For Na2Sb4O11 (R-3c), the biaxial strain in the (10-10) plane is changed until the density is 5.64 g/cm³, within 0.01 g/cm³. All runs are done with PBEsol in Quantum ESPRESSO 7.5. Only the values -1, 0, +1 and +2 % can be sampled in the calculations.

A first run at 0 % yields 5.77 g/cm³. The value is too high at this point. We moved to +1 %, since stretching a crystal usually lowers its density. The new value is 5.70 g/cm³. From a straight line through the last two points, the target lies at about +1.9 %. The run at +2 % gives 5.64 g/cm³. This meets the target of 5.64 g/cm³ within the tolerance. The search ends.